For WMo4 (C2/m), the question was at which share of Mo replaced by Ta its lattice parameter c would equal 2.734 Å, within 0.001 Å. It was answered with EAM calculations run in LAMMPS. No runs were possible at settings other than 0, 3.57, 6.25 and 12.5 %.

A first run was made at 3.57 %, giving 2.736 Å. The result lay above the target, and a second point was needed to find the direction. At 6.25 % the value was 2.739 Å. The last step went the wrong way, so the next run was at 0 %, on the other side. It gave 2.733 Å. That value was close enough to 2.734 Å, and the search stopped there, having taken three runs.